Dependence of the in-plane stress of Si5GeN8 (Pm) on biaxial strain in the (001) plane

For Si5GeN8 (Pm), the biaxial strain in the (001) plane is varied until the in-plane stress lies within 0.6 GPa of -3.4 GPa. The in-plane stress at each setting is calculated with PBE in CP2K 2026.2. Runs are available only at -1.5, -0.75, +0.75 and +1.5 %.

The search starts at +0.75 %, where the value is 3.1 GPa.

The result so far is too high. Since more stretching needs more tensile stress, the next run uses -0.75 %, which gives -3.2 GPa. The search is complete after two runs, since this value is within the tolerance.